For Ni6PtIrSi8 (Pm), I'm looking for the biaxial strain in the (001) plane that gives a strain normal to the plane of -1.42 % ± 0.30 %, using PBEsol in VASP 6.6.1. For this check, the available settings are -2.4, -1.2, +1.2 and +2.4 %, so the answer has to come from one of those.

Starting at -1.2 % gives 1.25 %.

A crystal that is stretched in a plane usually gets thinner across it. Given that the value is too high, +1.2 % is the sensible next setting, and it gives -1.22 %.

This one is inside the tolerance, and the search ends with two runs.